This memo tracks a search over 13 films that contain germanium. Target ionisation energy: 5.645 eV, within 0.100 eV. Runs use LAK in VASP 6.6.1, one crystal at a time. Geometry relaxation was done with a different method, PBEsol, before these calculations.

The candidates and their band gap, as found in earlier calculations, are as follows.

| candidate | crystal structure | film | band gap (eV) |
|---|---|---|---|
| SiGe3(11-20) | P3m1 | 11.9 Å, H-capped | 1.4 |
| Ge4Br(0001) | – | 13 Å, H-capped, Br at the surface | 0.7 |
| GeO2(001) | P4_12_12 | 9.0 Å | 2.5 |
| Ge3S2O4(101) | – | 7 Å, S at the surface | 1.6 |
| Ge4F(0001) | – | 13 Å, H-capped, F at the surface | 0.7 |
| GeSnO4(010) | Cmmm | 13.1 Å | 1.6 |
| Ge4H(0001) | – | 13 Å, H-capped, H at the surface | 0.8 |
| Ge2Sb2Te5(010) | Cm | 6.0 Å | 0.4 |
| Al2SiGeO7(010) | Cm | 11.8 Å | 3.7 |
| GeS(11-20) | R3m | 22.6 Å | 0.7 |
| ZnGeN2(010) | Pna2_1 | 12.8 Å | 2.2 |
| SiGe5(100) | Imm2 | 8.0 Å, H-capped | 1.7 |
| SiGe(110) | zinc blende | 3.9 Å, H-capped | 2.7 |

Earlier results on films that contain germanium are used here. In that group, the ionisation energy is mostly higher where the band gap is larger.

The first run is on GeSnO4(010). It gives 7.799 eV. Too high. Next is a crystal with a smaller band gap: Ge4Br(0001), at 0.7 eV. It gives 5.656 eV. This crystal fits the target 5.645 eV. The search ends here, after two runs.